Finding the biaxial strain in the (0001) plane that gives a target minimum direct gap for Zn3SeS2 (P3m1)

For Zn3SeS2 (P3m1), I searched for the biaxial strain in the (0001) plane that gives a minimum direct gap of 1.26 eV within 0.01 eV, using PBE in VASP. There are no runs outside 0, +1.5, +3 and +4.5 %, so intermediate settings cannot be checked.

A first run at 0 % yields 1.31 eV. Too high at the extreme setting means the remaining settings are all on one side. The next run uses +3 % and returns 1.26 eV. The target was 1.26 eV, and this result is within the tolerance, which ends the search.